We want the strain along [111] under uniaxial stress that brings the volume per atom of Si3SnC4 (P-43m) to 11.360 Å³. A deviation of up to 0.010 Å³ is accepted. The runs use LDA, in VASP. Bear in mind that the runs are limited to -1.6, -0.8, 0, +0.8 and +1.6 %.

The first run is at 0 %. It gives 11.401 Å³. The result so far is too high. Physics gives a guide here: stretching a crystal usually gives it more volume. Following it, we choose -1.6 % and obtain 11.269 Å³.

A straight line through the last two runs reaches the target at about -0.50 %. The nearest setting available is -0.8 %. It gives 11.335 Å³. The target of 11.360 Å³ lies between the results for -0.8 % and 0 %. These are neighbouring settings. Neither result is within the tolerance. The closest is -0.8 %, at 11.335 Å³. A straight line between the two reaches the target at about -0.50 %.